Using LAK in VASP, the band gap is calculated candidate by candidate until one of the 14 crystals of space group Cm comes within 0.20 eV of 1.24 eV. Before these calculations, the crystal structures had been relaxed with PBEsol. Known values of mean atomic mass for all candidates are listed here.

| candidate | mean atomic mass (u) |
|---|---|
| InAg3 | 109.61 |
| Al2SiGeO7 | 24.24 |
| AlGa2InO6 | 37.72 |
| Bi2Sb2Te3S3 | 114.05 |
| CsK3Se6 | 72.40 |
| ScAl4GaN6 | 25.55 |
| Al4InSb2As3 | 69.10 |
| Mg2ZnCd3O6 | 45.60 |
| Na2IBrO6 | 34.88 |
| Si2Pb5C3 | 112.82 |
| InSbTe2S | 104.77 |
| Si2Sn | 58.29 |
| Sn2Pb4Te3Se3 | 140.49 |
| Ge2Sb2Te5 | 114.09 |

Earlier results for crystals of space group Cm show that those with a higher mean atomic mass mostly have a smaller band gap. This guides the choice of candidates.

For InAg3, the first candidate, the result is 0.00 eV.

That is too low, so a crystal with a lower mean atomic mass comes next: Al4InSb2As3, with 69.10 u. It gives 1.66 eV.

Following a straight line through the previous two results, a mean atomic mass of about 79.35 u should hit the target. The candidate nearest to that is CsK3Se6 (72.40 u), giving 1.23 eV.

This crystal is the one that was looked for, found after three runs.